## A chosen density for La2TiO5 (Pnma), reached by varying the biaxial strain in the (010) plane

We look for the biaxial strain in the (010) plane that brings the density of La2TiO5 (Pnma) to 5.45 g/cm³ (tolerance 0.01 g/cm³), calculating with PBEsol in Quantum ESPRESSO. Only a fixed set of settings can be run here: -2, -1, 0, +1 and +2 %.

A first run at 0 % comes out at 5.58 g/cm³. So far the result is too high. We know that stretching a crystal usually lowers its density. That points to +1 %, which gives 5.51 g/cm³. Drawing a straight line through the last two results gives roughly +1.9 %. The nearest setting we can use is +2 %, and it gives 5.45 g/cm³. That matches 5.45 g/cm³ within the tolerance, so no more runs are needed.